Screening crystals of space group Pc for a target minimum direct gap

Among 9 crystals of space group Pc, which one has a minimum direct gap of 4.038 eV, to within 0.100 eV? Candidates are calculated one after the other with PBEsol in VASP 6.6.1.

Earlier calculations provide the volume per atom for every candidate, as summarised in the following table.

| candidate | volume per atom (Å³) |
|---|---|
| PdPtBr4 | 26.7 |
| HgSe2C2 | 26.1 |
| PdPtCl4 | 23.9 |
| PdPtI4 | 31.2 |
| MgZnSi2N4 | 10.5 |
| ZrGeO4 | 10.5 |
| NaInI2O6 | 21.5 |
| BaHg2Si2Se7 | 29.0 |
| BeAg2SiO4 | 11.1 |

The selection of candidates is guided by earlier results for crystals of space group Pc, in which a larger volume per atom mostly goes with a smaller minimum direct gap.

For PdPtCl4, the first crystal considered, the calculation gives 1.239 eV. Since the result falls short of the target, the next candidate should have a smaller volume per atom. MgZnSi2N4, at 10.5 Å³, is selected and yields 4.027 eV. This crystal meets the criterion, and no further candidates need to be examined.